Calculations with PBE, run in the unnamed code, are used here to find the biaxial strain in the plane normal to [001] that brings the width of the top valence band of GeO2 (rutile) to 1.79 eV within 0.01 eV. Runs are possible at -1.97, 0, +1.46 and +4.62 %, and at no other settings.

The first run, at +1.46 %, gives 1.74 eV. Since the result falls short and one run cannot tell the direction, another run at +4.62 % is made. The result is 1.62 eV. Going by a straight line through the last two runs, the target should be near +0.1 %. The nearest setting, 0 %, produces 1.79 eV. With that, the target of 1.79 eV is met within the tolerance after three runs.